The question for Mg3Au (P6_3/mmc) is at which thickness of a film with (0001) faces its surface energy reaches 1.00 J/m², within 0.01 J/m². We answer it with PBE calculations in SIESTA. The calculations can be done at 4.3, 8.5, 12.8 and 17.1 Å and at no other settings.

A first run at 4.3 Å yields 0.94 J/m².

The first run already used the setting at the end of the range, and its value came out too low. Only settings on one side remain, so the next run used 8.5 Å, which gave 1.00 J/m². This result is inside the tolerance, so the search is complete.